SiSn3O8 (Cmmm): finding the pressure that gives a chosen density

The target is a density of 6.748 g/cm³ for SiSn3O8 (Cmmm), to within 0.020 g/cm³. Runs with PBE in GPAW at different values of the pressure are used to locate it. We were able to run the calculations at 0, 5, 10, 15 and 20 GPa, and at no other settings.

Starting at 0 GPa, we obtain 6.275 g/cm³. Because pressure raises the density, a result that is too low tells us which side of the range to try next. We therefore choose 5 GPa and obtain 6.432 g/cm³.

From a straight line through the latest two values, the target falls at roughly 15.1 GPa. Running the nearest setting, 15 GPa, gives 6.704 g/cm³. That moved in the right direction, though not far enough. Continuing to 20 GPa gives 6.827 g/cm³. The search ends without a setting inside the tolerance. The target of 6.748 g/cm³ falls between the results for 15 GPa and 20 GPa, which are adjacent among the available settings, yet both miss it. 15 GPa comes closest, with 6.704 g/cm³. Interpolating linearly between the two gives an estimate of about 16.8 GPa.